The aim was to find the share of Sn replaced by Si for which the band gap of Sn4Se7S (C2) equals 1.63 eV to within 0.01 eV. To this end, PBEsol calculations were run with GPAW 26.7.0 with local orbitals. The calculations were based on structures relaxed in advance with r2SCAN. Only the settings 0, 25, 50, 75 and 100 % can be used for the runs.

A first calculation was made at 100 %, yielding 2.46 eV. A value above the target was obtained in the first run, which used a setting at one end of the range. The search is therefore continued on the one remaining side, with 75 %. The result is 1.85 eV. The last step went in the right direction but not far enough. The next run was therefore made further on, at 50 %, and gave 1.63 eV. This lies within the tolerance, and the search is ended.